Consider ZnHgPI (Pmm2). Calculations with PBEsol in GPAW 26.7.0 are used to find the biaxial strain in the (001) plane at which its in-plane stress equals -0.8 GPa, to within 0.2 GPa. Runs are available only at -2, -1, +1 and +2 %, and no intermediate settings may be used.

The first run, at +2 %, gives 1.4 GPa. At this stage the value is too high. It is known that more stretching needs more tensile stress, and so the setting -1 % should bring the value closer to the target. The run gives -0.8 GPa. That is close enough to -0.8 GPa to meet the tolerance, and the search is therefore finished.